## Which share of Cd replaced by Hg gives Cd8Te6SeS (Pmm2) the wanted volume per atom

To find the share of Cd replaced by Hg at which the volume per atom of Cd8Te6SeS (Pmm2) is 34.37 Å³, within 0.04 Å³, I ran a series of calculations with PBE in Quantum ESPRESSO. Runs are possible only at 0, 37.5, 50, 75 and 100 %, so that is the set of settings to choose from.

The first run, at 50 %, gave 34.51 Å³. Since the result was too high and one point alone gives no direction, I added a run at 100 %, which came out at 34.85 Å³. A linear estimate from the last two runs gives roughly 29 %, and since 37.5 % is the nearest available setting, I ran that and obtained 34.37 Å³. Since this lies within the tolerance, the search was complete after three runs.